Finding the biaxial strain in the (11-20) plane that gives Al2AsP (P3m1) the wanted density

Here's a search for the biaxial strain in the (11-20) plane at which Al2AsP (P3m1) has a density of 2.965 g/cm³ (tolerance 0.010 g/cm³). All runs are PBEsol, done in VASP. We can only run at -2.4, -1.2, 0, +1.2 and +2.4 %, which means the closest match among those is the best we can report.

Starting at 0 %, the result is 3.065 g/cm³.

The current value is too high, and stretching a crystal usually lowers its density. That makes +2.4 % the sensible next step. It gave 2.966 g/cm³. This one is inside the tolerance, which ends the search.